### Choosing from crystals of 5 elements on the basis of density of states near the Fermi level

The 11 crystals of 5 elements considered here are calculated one at a time with PBE in Quantum ESPRESSO 7.5, until one gives a density of states near the Fermi level of 0.38 states/eV per atom within 0.02 states/eV per atom. The calculations start from structures relaxed beforehand with PBEsol. Each candidate's mean atomic mass, known beforehand, is given in the table below.

```
candidate      structure  mean atomic mass (u)
SrHfNbPbO6         F-43m                    66
KLaZrNbO6          F-43m                    46
Y2Re4GeSnC2         Amm2                   114
TiTaCo2Rh2Ru2       Pmmm                    94
Hf2Mo3SiCN3         Imm2                    73
Zr3Hf2SiCN3         Imm2                    71
CaTiPbBiO6         F-43m                    60
BaSrTiNbO6          P4mm                    46
KLaZrBiO6          F-43m                    57
Y2Re4SiGeC2         Amm2                   105
KLaHfBiO6          F-43m                    66
```

The choice is guided by earlier results for crystals of 5 elements, in which a higher mean atomic mass is mostly accompanied by a higher density of states near the Fermi level.

The first calculation, for KLaZrBiO6, yields 0.22 states/eV per atom. The result falls short of the target. The next candidate is therefore Zr3Hf2SiCN3, whose mean atomic mass is higher at 71 u, and it yields 0.31 states/eV per atom. The value lies below the target, so Hf2Mo3SiCN3, whose mean atomic mass of 73 u is higher, is calculated next, giving 0.37 states/eV per atom. With the target of 0.38 states/eV per atom met within the tolerance, the search ends here, after three runs, with this crystal.